Goal: among 11 crystals of space group I-4, find one whose minimum optical phonon frequency is 215.17 cm⁻¹ within 6.00 cm⁻¹. Method: LDA calculations in CP2K, one candidate after another.

Earlier calculations give the volume per atom of each candidate, as listed below.

| candidate | volume per atom (Å³) |
|---|---|
| Cu2ZnSnSe4 | 22.146 |
| In4Sb2AsP | 29.754 |
| YInAg2S4 | 24.060 |
| BSbO4 | 12.618 |
| ScAl2InN4 | 12.146 |
| AlGaCu2Te4 | 26.451 |
| BAsO4 | 10.976 |
| AlGaCu2Se4 | 20.986 |
| ZnAlGaSe4 | 22.922 |
| ZnCuAgSnS4 | 20.219 |
| GaTlCu2S4 | 19.536 |

To decide which candidate to try, we use what is known about crystals of space group I-4. Earlier results show that those with a larger volume per atom mostly have a lower minimum optical phonon frequency.

1. Candidate 1 is ZnCuAgSnS4, with a calculated minimum optical phonon frequency of 55.50 cm⁻¹.
2. Too low. Following the rule of thumb, we pick BAsO4, with a smaller volume per atom of 10.976 Å³. The result is 213.95 cm⁻¹.

The value is within the tolerance. This crystal is therefore the one sought, and the search ends after two runs.